Among 12 crystals of space group P3m1, one with a maximum zone-centre phonon frequency without LO shift of 354.6 cm⁻¹ within 20.0 cm⁻¹ is sought. PBEsol calculations in VASP 6.6.1, one candidate at a time. Each candidate's bulk modulus is already known from earlier calculations:

| candidate | bulk modulus (GPa) |
|---|---|
| Zn3CdTe2Se2 | 52 |
| Zn3Cd3Se5S | 58 |
| Al3NiCuRu | 172 |
| AlInAs2 | 63 |
| Mg3Zn2CdSe6 | 53 |
| NbWC | 283 |
| AlAgS2 | 88 |
| AlInB2N4 | 216 |
| In2Ni2Au | 128 |
| ZnBeS2 | 85 |
| Hf2TiC2N | 263 |
| GaIn2Sb2As | 49 |

The search is guided by earlier results for crystals of space group P3m1: where the bulk modulus is higher, the maximum zone-centre phonon frequency without LO shift is mostly higher as well.

First candidate: Zn3Cd3Se5S, 313.7 cm⁻¹.

Since the result falls short, the next pick has a higher bulk modulus: AlInAs2 at 63 GPa, yielding 342.1 cm⁻¹.

Close enough to 354.6 cm⁻¹, so this is the crystal sought.